We look for the strain along [100] under uniaxial stress that brings the volume per atom of Si5Sn2C (Cmm2) to 20.36 Å³, with a tolerance of 0.02 Å³, using r2SCAN calculations in VASP. Calculations can only be run at the following settings: -3, -2, -1 and 0 %.

The first run, at 0 %, gives 20.44 Å³. The current value is too high, and stretching a crystal usually gives it more volume. This points towards -1 %, where the result is 20.40 Å³. From a straight line through the two most recent points, the target lies near -2.0 %. At -2 %, the nearest available setting, the result is 20.29 Å³. No available setting meets the target. The results for the neighbouring settings -2 % and -1 % bracket 20.36 Å³, yet both lie outside the tolerance. The best we can do is -1 %, which gives 20.40 Å³, and linear interpolation puts the target at roughly -1.4 %.

The table below lists every run described above, in the order in which they were carried out.

```
strain (%)  volume per atom (Å³)
0                          20.44
-1                         20.40
-2                         20.29
```